For GeSe (single layer), we search for the biaxial strain in its plane at which the electron affinity equals 3.540 eV within 0.007 eV. All runs use PBEsol in GPAW 26.7.0. The set of possible settings consists of -0.8, 0, +0.8 and +1.6 % and nothing in between.

A first run at 0 % returns 3.418 eV. The value is too low. A single run cannot show the direction, so a second run at +0.8 % follows and gives 3.481 eV. Through the last two results, a straight line hits the target near +1.55 %. At +1.6 %, the nearest setting we can use, we get 3.540 eV. With this run the target 3.540 eV is met within the tolerance. The search is complete after three runs.